Here 9 crystals of space group Fm-3m that contain hydrogen are searched for a band gap of 4.82 eV, within 0.20 eV. PBEsol runs in Quantum ESPRESSO take them one after another.

For each candidate, earlier calculations have already given the mean nearest-neighbour distance:

| candidate | mean nearest-neighbour distance (Å) |
|---|---|
| Mg2RuH6 | 1.82 |
| KB3H3 | 1.48 |
| Rb2PtH6 | 1.95 |
| Ca2OsH6 | 1.90 |
| Cs2AlAgH6 | 2.10 |
| LaH3 | 2.38 |
| Cs2PtH6 | 1.99 |
| Cs2LiAlH6 | 2.09 |
| K2PtH6 | 1.92 |

Earlier results for crystals of space group Fm-3m that contain hydrogen show that a larger mean nearest-neighbour distance mostly goes with a smaller band gap. This guides the choice.

A first run on Cs2PtH6 returns a band gap of 3.78 eV. Too low. A crystal with a smaller mean nearest-neighbour distance comes next: Mg2RuH6, at 1.82 Å. It gives 2.98 eV. Against the tendency, Mg2RuH6 landed further from the target. Clearly mean nearest-neighbour distance alone does not decide. To bring the value up, the next candidate has a smaller mean nearest-neighbour distance: KB3H3 (1.48 Å). It returns 4.88 eV. This is the crystal that was looked for.